**Selecting among crystals of two elements by maximum zone-centre phonon frequency without LO shift**

Which of 14 crystals of two elements reaches a maximum zone-centre phonon frequency without LO shift of 1076.21 cm⁻¹, within 20.00 cm⁻¹? Candidates are calculated one after another with CHGNet 0.3.0 in the chgnet package.

The table lists the volume per atom of every candidate, taken from earlier calculations.

\begin{tabular}{lrr}
\hline
candidate & structure & volume per atom (Å³) \\
\hline
Ni3Sb & Cu3Au type & 12.9 \\
TiCl2 & fluorite & 19.8 \\
PrHg2 & P6/mmm & 26.5 \\
AlAu2 & I4/mmm & 17.2 \\
FePd3 & Cu3Au type & 14.6 \\
FeSi & P2\_13 & 10.9 \\
MgS & P6\_3mc & 23.1 \\
SrB6 & Pm-3m & 10.6 \\
AuPt & P4/mmm & 16.9 \\
Ru3O4 & Fd-3m & 11.3 \\
RbAu & CsCl type & 37.2 \\
GaPt3 & Cu3Au type & 15.4 \\
MgSc & CsCl type & 22.9 \\
Ag3Hg & Cu3Au type & 19.1 \\
\hline
\end{tabular}

The choice is guided by earlier results for crystals of two elements: where the volume per atom is larger, the maximum zone-centre phonon frequency without LO shift is mostly lower.

First run: GaPt3, giving 131.56 cm⁻¹. The result is below target. Next is SrB6, with a smaller volume per atom of 10.6 Å³, giving 1079.94 cm⁻¹. This is close enough to 1076.21 cm⁻¹. The crystal sought has been found after two runs.